Calculations with PBEsol in PySCF are used to find the biaxial strain in its plane at which the electron affinity of SnSb2Te4 (single layer) comes to 4.48 eV, within 0.03 eV. The available runs cover -1, 0, +1 and +2 % and nothing in between.

We start at 0 % and obtain 4.30 eV. The result lies below the target, and one run cannot tell whether to raise or lower the setting. A second run at −1 % probes this and gives 4.13 eV. A linear estimate based on the last two runs lands at about +1.1 %, so the next run uses +1 %, the nearest available setting. It gives 4.47 eV. With the target reached within the tolerance, no further runs are needed. In total the search took three runs.